Finding the pressure that gives Li2InSn (Heusler) the wanted maximum zone-centre phonon frequency without LO shift

Using PBEsol in VASP 6.6.1, I search for the pressure at which the maximum zone-centre phonon frequency without LO shift of Li2InSn (Heusler) equals 357.1 cm⁻¹, within 3.0 cm⁻¹. For this question, I am limited to 0, 2, 4, 6 and 8 GPa.

The first run, at 0 GPa, gives 294.1 cm⁻¹. My first run used a setting at the end of the range, and its value came out too low. Only settings on one side remain, so I try 4 GPa next, which gives 329.2 cm⁻¹. From the last two runs, a straight line suggests about 7.2 GPa. I take 8 GPa, the nearest available setting, which gives 356.6 cm⁻¹. With this I have reached 357.1 cm⁻¹ within the tolerance, after three runs in all.